# Which of the crystals that contain sulfur has the wanted minimum direct gap

The task is to find, among 8 crystals that contain sulfur, a crystal with a minimum direct gap of 0.341 eV, give or take 0.050 eV. We compute the candidates one by one with PBEsol in Quantum ESPRESSO. The structures were relaxed beforehand with PBE.

The mean atomic mass of each candidate is already known:

<table>
<tr><th>candidate</th><th>structure</th><th>mean atomic mass (u)</th></tr>
<tr><td>MoSBr</td><td>F-43m</td><td>69</td></tr>
<tr><td>CaZn2HgS4</td><td>P3m1</td><td>62</td></tr>
<tr><td>RuS2</td><td>Pa-3</td><td>55</td></tr>
<tr><td>La2SO2</td><td>P-3m1</td><td>68</td></tr>
<tr><td>Au2PbS3</td><td>Cc</td><td>116</td></tr>
<tr><td>ZnS</td><td>zinc blende</td><td>49</td></tr>
<tr><td>ZnCd3Sn2Se5S</td><td>P3m1</td><td>89</td></tr>
<tr><td>LaAgTeS</td><td>P2_1/c</td><td>102</td></tr>
</table>

In crystals that contain sulfur, a smaller minimum direct gap mostly goes with a higher mean atomic mass, according to earlier results. This guides the search. We calculate RuS2 first and get 0.799 eV. The value is above the target. We move to a higher mean atomic mass and try La2SO2 (68 u), which gives 3.078 eV. For La2SO2, the value moved away from the target. The mean atomic mass does not explain everything, so we keep searching. Since the result is too high, the next candidate has a higher mean atomic mass: Au2PbS3, at 116 u, giving 0.330 eV. That matches 0.341 eV. The search ends after three runs.